### Finding the biaxial strain in the (100) plane that gives HfTi3O8 (Cmmm) a chosen band gap

At which biaxial strain in the (100) plane does the band gap of HfTi3O8 (Cmmm) reach 3.841 eV, within 0.007 eV? Calculations with GLLB-SC in GPAW 26.7.0 answer this. These calculations start from structures that had been relaxed with r2SCAN, not with the method used for the values themselves. Calculations are available only at the following settings: -3, -1.5, 0, +1.5 and +3 %.

Our starting point is −1.5 %, which gives 3.980 eV. This lies above the target. To learn which way the value moves, we add a run at 0 %, and it gives 3.964 eV.

The change was in the right direction but not large enough. So we move further, to +3 %, which gives 3.842 eV. The result lies within the tolerance, so no further runs are needed.

All the runs discussed so far appear in the table below, listed in the order they were done.

```
strain (%)  band gap (eV)
−1.5                3.980
0                   3.964
3                   3.842
```